**Which strain along [001] under uniaxial stress gives InP (zinc blende) the wanted band gap**

The target is a band gap of 1.098 eV for InP (zinc blende), with a tolerance of 0.005 eV. The setting varied is strain along [001] under uniaxial stress. Each run is a G0W0@PBE calculation in VASP 6.6.1. All calculations start from structures that had been relaxed with PBEsol. No setting other than 0, +0.8, +1.6 and +2.4 % is open for a run.

At 0 %, the first result is 1.169 eV. The first run sat at the edge of the available settings. It came out too high. Settings on only one side are left to try. The run with +0.8 % gives 1.135 eV. By a straight line through the last two results, the target lies at about +1.67 %. +1.6 % is the nearest setting that can be used. It gives 1.099 eV. The search ends here, after three runs. The result is within the tolerance.